### Finding the biaxial strain in the (0001) plane that gives HfTaSiC (R3m) the wanted Fermi velocity

The question here is at which biaxial strain in the (0001) plane the Fermi velocity of HfTaSiC (R3m) reaches 3.726 ×10⁵ m/s, within 0.070 ×10⁵ m/s. Calculations with PBE in GPAW are used to answer it. Runs are possible at -1.2, 0, +1.2 and +2.4 % and at no other setting.

The search begins at 0 %. The result is 4.187 ×10⁵ m/s.

The value is too high, and a single run does not indicate the direction. A second run at +2.4 % therefore follows, and it gives 3.373 ×10⁵ m/s.

From the last two runs, a linear estimate places the target near +1.4 %. The run at +1.2 %, the nearest available setting, gives 3.698 ×10⁵ m/s.

The value falls within the tolerance of the target, which completes the search in three runs.

All of the runs described above appear in the table below, listed in order of execution.

| strain (%) | mean Fermi velocity (×10⁵ m/s) |
|---|---|
| 0 | 4.187 |
| 2.4 | 3.373 |
| 1.2 | 3.698 |